We want to know at which biaxial strain in the (010) plane the mean nearest-neighbour distance of AlGa3O6 (Cm) reaches 1.848 Å, within 0.001 Å. We answer this with PBEsol calculations in Quantum ESPRESSO. Runs are available at -1, 0, +1 and +2 % and at no other settings.

A first calculation at 0 % returns 1.858 Å.

The value obtained so far is too high. Since stretching a crystal usually moves its atoms apart, the next run uses -1 %, which gives 1.849 Å.

That is within the tolerance, and the search stops here, after two runs in total.